For 13 crystals that contain silicon, the minimum direct gap is calculated with WC in FLEUR, candidate by candidate, until one reaches 3.10 eV within 0.10 eV. A prior relaxation with r2SCAN provided the crystal structures for these calculations. For all candidates, the mean atomic mass is known beforehand:

| candidate | mean atomic mass (u) |
|---|---|
| SiGeO4 (I4_1md) | 27 |
| Ba2TiSiO6 (Fm-3m) | 45 |
| SiGe3O8 (C2/m) | 31 |
| SiGe (wurtzite) | 50 |
| MgCdSi2P4 (I-4) | 40 |
| SiGe (R-3m) | 50 |
| Ca2SiO4 (I4/mmm) | 25 |
| Si3As4 (P-43m) | 55 |
| Be2SiSnP4 (I-4) | 36 |
| Mg4SiSnO8 (F-43m) | 27 |
| Ca2TiSiO6 (Fm-3m) | 25 |
| RuSi (P2_13) | 65 |
| SiGe2SnO8 (P-1) | 35 |

In crystals that contain silicon, the minimum direct gap is mostly smaller when the mean atomic mass is higher, as earlier results show. The search uses this trend to pick candidates.

First calculated is Ca2SiO4. Its minimum direct gap comes out as 5.05 eV. To lower the result, the search moves to a higher mean atomic mass, choosing Ba2TiSiO6 (45 u). Its result is 2.28 eV. Linear estimate from the last two results: a mean atomic mass of about 39 u. Nearest candidate left: MgCdSi2P4, with 40 u, giving 1.38 eV. The rule of thumb fails for MgCdSi2P4, whose result is further from the target. Other factors besides mean atomic mass play a part, and the search continues. To raise the result, the search moves to a lower mean atomic mass, choosing SiGeO4 (27 u). Its result is 3.17 eV. With this value inside the tolerance, the crystal is the one sought, and the workflow finishes after four runs.